The task is to find, among 11 crystals that contain antimony, one whose density is 5.4 g/cm³, within 0.1 g/cm³. I calculate candidates one by one with LDA in VASP 6.6.1. The mean atomic mass is known for all candidates, as listed below.

```
candidate          mean atomic mass (u)
CoSb2 (Pnnm)                     100.82
SnSb2Te4 (R-3m)                  124.66
InGeSbTe4 (I-4m2)                117.09
Si3Sb4 (P6_3/m)                   81.61
GaIn3Sb4 (P-43m)                 112.65
NaLi2Sb (P6_3mc)                  39.66
Al2InBSb4 (Pm)                    83.33
GaSb3Te5Se (Pm)                  115.20
InSb (wurtzite)                  118.29
In2SbN (P3m1)                     91.35
Ga4Sb2PN (I-4)                    70.92
```

Earlier results for crystals that contain antimony show that those with a higher mean atomic mass mostly have a higher density, and I use that to guide the choice.

I start with Si3Sb4, which gives 4.4 g/cm³. The value is too low. Next is CoSb2, with a higher mean atomic mass of 100.82 u, and it gives 8.7 g/cm³. A straight line through the last two results puts the target at a mean atomic mass of about 86.08 u. Of the crystals left, Al2InBSb4 comes nearest (83.33 u), and it gives 5.2 g/cm³. Going by a straight line through the last two results, the target lies near a mean atomic mass of 84.33 u. The closest remaining candidate is In2SbN, at 91.35 u, which gives 6.6 g/cm³. After four runs, the search ends without a match. The results so far and the rule behind the search point to a crystal with a mean atomic mass between 83.33 u and 91.35 u, but none of the untried candidates lies in that range. The closest value comes from Al2InBSb4, at 5.2 g/cm³.